The volume per atom of crystals of space group R32: looking for a match

The task is to find, among 12 crystals of space group R32, a crystal with a volume per atom of 13.87 Å³ give or take 0.50 Å³. We work through the candidates one by one, using MACE-MPA-0 in MACE 0.3.16.

We already know the mean atomic mass of all candidates, as the following table shows.

| candidate | mean atomic mass (u) |
|---|---|
| BaAl2PbO6 | 49 |
| Ni5Sn | 69 |
| LaLuGa2O6 | 55 |
| LaLuAl2O6 | 46 |
| ZnIn5 | 107 |
| LiTa2CuO6 | 53 |
| Mg5Pb | 55 |
| Cu5Sn | 73 |
| ScCrO3 | 29 |
| LaLuIn2O6 | 64 |
| YAl2BO6 | 25 |
| Ta3Nb3Ge2 | 121 |

We can use what earlier results tell us about crystals of space group R32. In these, the ones with a higher mean atomic mass mostly also have a larger volume per atom, and this steers the search.

1. The search opens with ZnIn5, whose calculated volume per atom is 25.49 Å³.
2. Too high. The next candidate should have a lower mean atomic mass, so we pick LaLuAl2O6, with 46 u, and get 10.64 Å³.
3. Too low. The next candidate should have a higher mean atomic mass, so we pick LaLuIn2O6, with 64 u, and get 13.87 Å³.

This crystal matches the target of 13.87 Å³, so the search ends after three runs.